We have 9 crystals of space group Pm-3m that contain arsenic and want one whose volume per atom is 30.03 Å³, give or take 0.50 Å³. We calculate the volume per atom for one candidate after another with PBE in the unnamed code.

The table gives the mean atomic mass of each candidate, which we know from the start:

| candidate | mean atomic mass (u) |
|---|---|
| Ga4As3N | 65 |
| Sn5As3 | 102 |
| Ga4AsN3 | 49 |
| Sc3CoAs | 54 |
| La3ScAs4 | 95 |
| YSb3As4 | 94 |
| Zn3AsN | 57 |
| Mg3PbAs | 71 |
| In2As3 | 91 |

We lean on a trend from earlier results. In crystals of space group Pm-3m that contain arsenic, the ones with a higher mean atomic mass mostly show a larger volume per atom, and that tells us where to look. We begin with Mg3PbAs and get 25.97 Å³. Since we're below the target, we try In2As3, with its higher mean atomic mass of 91 u. It gives 29.92 Å³. Here we find it: this is the crystal we are after.